We searched 8 crystals of space group P-4m2 that contain antimony for one with a Young's modulus of 75.9 GPa (within 1.0 GPa). Candidates were calculated one after another with LDA in CP2K 2026.2. From earlier calculations we had the following values of formation energy for the candidates.

```json
[
  {"candidate": "GaInSb2", "formation energy (eV/atom)": -0.1127},
  {"candidate": "In4Sb3P", "formation energy (eV/atom)": -0.1079},
  {"candidate": "Al2GaInSb4", "formation energy (eV/atom)": -0.1529},
  {"candidate": "InBSb2", "formation energy (eV/atom)": 0.3863},
  {"candidate": "Al2SbAs", "formation energy (eV/atom)": -0.3158},
  {"candidate": "ZrTiCo2Sb2", "formation energy (eV/atom)": -0.7254},
  {"candidate": "In2SbAs", "formation energy (eV/atom)": -0.1396},
  {"candidate": "AlGaIn2Sb4", "formation energy (eV/atom)": -0.1279}
]
```

Earlier results had shown that, for crystals of space group P-4m2 that contain antimony, the formation energy and Young's modulus mostly move in opposite directions, a higher formation energy going with a lower Young's modulus. This informed the choice.

A first calculation for In2SbAs gave 63.8 GPa. This was too low, so a crystal with a lower formation energy came next: Al2GaInSb4, whose formation energy is -0.1529 eV/atom. It gave 75.5 GPa. It was within the tolerance, so this crystal was the one sought and the search stopped.